### Picking a crystal with a set volume per atom from crystals that contain barium

Here the task is to pick, out of 11 crystals that contain barium, one whose volume per atom is 12.694 Å³, within 0.900 Å³. Each candidate is run separately with PBE in the unnamed code.

Each candidate's mean atomic mass is already available and listed here.

| candidate | mean atomic mass (u) |
|---|---|
| KBa4Bi3O (I4/mcm) | 137 |
| Ba2ZrTiO6 (Fm-3m) | 51 |
| BaSrRuO4 (I4mm) | 56 |
| BaCaNbFeO6 (F-43m) | 42 |
| BaHfS3 (cubic perovskite) | 82 |
| Ba2SrHf3O9 (Cmmm) | 69 |
| Ba2YInTe5 (Cmc2_1) | 124 |
| BaSr2Pb3O9 (P-3m1) | 72 |
| BaSr2MgSn2O8 (P-3m1) | 50 |
| BaNaCuO2 (C2/c) | 51 |
| Ba3SrH6Se12N2 (P-6) | 62 |

The choice is guided by a trend seen in earlier results for crystals that contain barium: a higher mean atomic mass mostly goes with a larger volume per atom. A first run on Ba3SrH6Se12N2 yields 24.429 Å³. Since the result is above the target, I picked BaCaNbFeO6, with a lower mean atomic mass of 42 u, and got 13.051 Å³. With that, the search is over, since this crystal meets the target within tolerance.